The target was a maximum zone-centre phonon frequency without LO shift of 1006.0 cm⁻¹, with a tolerance of 30.0 cm⁻¹, and the candidates were 12 crystals that contain oxygen. Each run used rVV10 in VASP 6.6.1 and covered a single candidate.

The volume per atom of each candidate was already known from earlier calculations and is listed below.

```
candidate         volume per atom (Å³)
GeSnO2 (P4/nmm)                 16.804
ZnGe2SnO5 (P3m1)                15.023
CdSnO2 (P4mm)                   17.969
WO3 (ReO3 type)                 14.255
CuSnO2 (P4mm)                   15.780
SnO (Pmn2_1)                    19.597
H4CN2O (P-42_1m)                 8.720
GeSnO2 (P4mm)                   16.796
Ca2TiSnO6 (P4mm)                13.653
SO2 (Aea2)                      16.764
MoO3 (P2_1/m)                   12.864
Pb2SO (P-4m2)                   23.683
```

The choice was guided by earlier results for crystals that contain oxygen: among them, a larger volume per atom mostly came with a lower maximum zone-centre phonon frequency without LO shift. For the first candidate, H4CN2O, the calculation gave 3467.8 cm⁻¹. Since the last result was too high, a candidate with a larger volume per atom was taken. For SnO (19.597 Å³), 468.6 cm⁻¹ was obtained. The linear estimate from the last two runs was a volume per atom of about 17.648 Å³. Among the crystals left, CdSnO2, at 17.969 Å³, was nearest, and its calculation gave 456.9 cm⁻¹. The result for CdSnO2 moved away from the target, against the rule of thumb, so volume per atom was not all that counted. The search went on. Since the value was below the target, the search moved to a smaller volume per atom with CuSnO2, at 15.780 Å³, which gave 514.5 cm⁻¹. The last value fell short of the target, so Ca2TiSnO6, with its smaller volume per atom of 13.653 Å³, was calculated next, giving 802.4 cm⁻¹. According to a straight line through the two latest points, the target corresponded to a volume per atom near 12.149 Å³. We chose MoO3, whose volume per atom of 12.864 Å³ came closest, and obtained 988.0 cm⁻¹. With the value inside the tolerance around the target of 1006.0 cm⁻¹, this crystal was the answer, found after six runs.